### Searching crystals that contain silver for a target mean nearest-neighbour distance

Among 15 crystals that contain silver, we look for one with a mean nearest-neighbour distance of 2.2303 Å, to within 0.0300 Å. Candidates are calculated one after another with LDA in Quantum ESPRESSO 7.5.

The mean atomic mass of each candidate is already known and is listed below.

| candidate | structure | mean atomic mass (u) |
|---|---|---|
| AgCl | rock salt | 71.7 |
| CrAgTeS | R3m | 79.9 |
| YInAg2Te4 | I-4 | 116.2 |
| Cr2Ag6BrClO8 | P4mm | 55.3 |
| AgW | Cmme | 145.9 |
| Ag3Sb | Pmm2 | 111.3 |
| Al2CuAg | Heusler | 56.3 |
| TiAgIrRu | P3m1 | 112.3 |
| GaAgO2 | R-3m | 52.4 |
| AgF | rock salt | 63.4 |
| TaAgO3 | Fd-3m | 67.4 |
| Sc4Ag3Rh | Im-3m | 75.8 |
| Cu5AgCl6 | P3m1 | 53.2 |
| LiIn2AgPt4 | P4/mmm | 140.6 |
| InAgO | P4/mmm | 79.6 |

For crystals that contain silver, earlier results link mean atomic mass and mean nearest-neighbour distance: where the mean atomic mass is higher, the mean nearest-neighbour distance is mostly larger. This trend guides the choice.

We start with TiAgIrRu and obtain 2.6594 Å.

Too high, so we move to a lower mean atomic mass. For TaAgO3, with 67.4 u, the result is 2.0855 Å.

A straight line through the last two points reaches the target at a mean atomic mass near 78.7 u. Closest among the rest is InAgO, with 79.6 u, giving 2.2447 Å.

This crystal is the one sought, and the search ends.